The aim of this numerical experiment is to find, among 11 crystals that contain molybdenum, one whose mean nearest-neighbour distance is 2.59 Å within 0.03 Å. The mean nearest-neighbour distance is calculated with PBE+D3(BJ) in GPAW, one candidate at a time. For every candidate the mean atomic mass is known in advance, and it is given in the table below.

```
candidate     structure  mean atomic mass (u)
WMoSe4             Pmmn                 99.28
NbWMo2Se8         P-6m2                 91.70
MoSnTeO8           P3m1                 42.75
WMoSe4               Cm                 99.28
TaMoAs2I2            Cm                113.42
WMoTeSe3           P3m1                107.38
Pt2Mo2Te3Se5       P3m1                113.31
V2WMoO10            P-4                 38.69
ReMo3Se4S4        P-6m2                 76.52
W3MoSe8           P-6m2                106.60
TaWMo2Se8         P-6m2                 99.04
```

For crystals that contain molybdenum, earlier results indicate that a higher mean atomic mass mostly comes with a larger mean nearest-neighbour distance, so the next candidate is picked accordingly.

The first candidate is WMoSe4 (Cm), for which the mean nearest-neighbour distance comes out as 2.53 Å. Because the last result is too low, we move to W3MoSe8, whose mean atomic mass of 106.60 u is higher. The calculation yields 2.53 Å. Since the result lies below the target, we turn to a crystal with a higher mean atomic mass, namely Pt2Mo2Te3Se5 at 113.31 u. It gives 2.59 Å. This lies within the tolerance around the target of 2.59 Å, so this crystal is the one sought, found after three runs.